Which of 10 crystals that contain magnesium has a minimum direct gap of 1.16 eV, within 0.20 eV? We calculate the minimum direct gap candidate by candidate with LDA in VASP. Before the search starts, we list the mean nearest-neighbour distance of each candidate from earlier calculations.

```
candidate	mean nearest-neighbour distance (Å)
Ba2MgWO6 (Fm-3m)	2.1198
MgZnCdHg3Te6 (P1)	2.7025
MgZn2S3 (Cm)	2.3146
MgZnTe2 (P-4m2)	2.6539
MgHgSe2 (R3m)	2.5729
CaMg2Bi2 (P-3m1)	2.9527
MgCd3Te2Se2 (P3m1)	2.6617
Mg2HgSeS2 (Cm)	2.4565
MgSiO3 (Pnma)	1.8259
MgSO4 (I-4)	1.5433
```

Among crystals that contain magnesium, a larger mean nearest-neighbour distance has mostly gone together with a smaller minimum direct gap in earlier results, and the search makes use of this. We begin with MgSO4 and find 5.63 eV. To lower the result, we pick Mg2HgSeS2, whose mean nearest-neighbour distance is larger at 2.4565 Å. The calculation gives 1.51 eV. Drawing a straight line through the last two results, we expect the target at a mean nearest-neighbour distance of about 2.5341 Å. The nearest candidate left is MgHgSe2 (2.5729 Å), which yields 0.19 eV. After three runs, we stop the search. Judging from the results and the rule that guides the search, the wanted crystal has a mean nearest-neighbour distance between 2.4565 Å and 2.5729 Å. No remaining candidate has a mean nearest-neighbour distance in this interval. Of the computed crystals, Mg2HgSeS2 comes closest, with 1.51 eV.